# GaP (zinc blende): determination of the biaxial strain in the (001) plane required for a specified band gap

We require the biaxial strain in the (001) plane that brings the band gap of GaP (zinc blende) to 1.24 eV (tolerance 0.02 eV). Runs were made with ABINIT at the PBEsol level. Calculations can only be run at the following settings: -3, -2, -1 and 0 %.

We began at -3 %, which gives 1.13 eV.

The initial run was made at a limit of the range, and its value is below the target. With only one side left to explore, the next run is -2 %. The result is 1.25 eV.

That lies within tolerance, and no further runs are needed.

Interpolated between runs, the setting for exactly 1.24 eV is approximately -2.08 %.